**Matching a wanted band gap within crystals of space group P-6m2 that contain bromine**

Among 15 crystals of space group P-6m2 that contain bromine, one is sought whose band gap is 1.36 eV within 0.10 eV. Calculations with r2SCAN in VASP 6.6.1 are run on one candidate after another. For reference, the table below gives the volume per atom of the candidates, taken from earlier calculations.

```
candidate   volume per atom (Å³)
Cs2V2I3Br3                 37.39
KSn2AsBr2                  31.18
Ca2PBr                     31.75
KHfPBr2                    30.89
In3Br2Cl                   34.51
Mg2PBr                     24.31
KSnPBr2                    31.98
Tl3Br2Cl                   35.60
CsSn2AsBr2                 33.78
Na2BrN                     20.42
Sn2SbBr                    32.08
Cd2AsBr                    25.44
Sr2IBrCl2                  44.31
Co2PBr                     14.22
RbPb2PBr2                  32.64
```

Earlier results for crystals of space group P-6m2 that contain bromine show that those with a larger volume per atom mostly have a larger band gap. We use this to choose the next candidate. For Sn2SbBr, the first candidate, the calculation gives 0.00 eV. The value falls short, so we pick Cs2V2I3Br3, with a larger volume per atom of 37.39 Å³. Its result is 1.64 eV. Drawing a straight line through the last two results, the target should lie near a volume per atom of 36.48 Å³. The closest remaining candidate is Tl3Br2Cl (35.60 Å³), which gave 2.43 eV. The result for Tl3Br2Cl moved away from the target, against the rule of thumb. So the volume per atom is not all that counts. Since the result is too high, we turn to CsSn2AsBr2, which has a smaller volume per atom (33.78 Å³). It gives 0.00 eV. By a linear estimate, the target needs a volume per atom of about 34.80 Å³. Among the remaining crystals, In3Br2Cl is closest at 34.51 Å³. Its result is 1.45 eV. This is the crystal we were looking for, so the search stops here.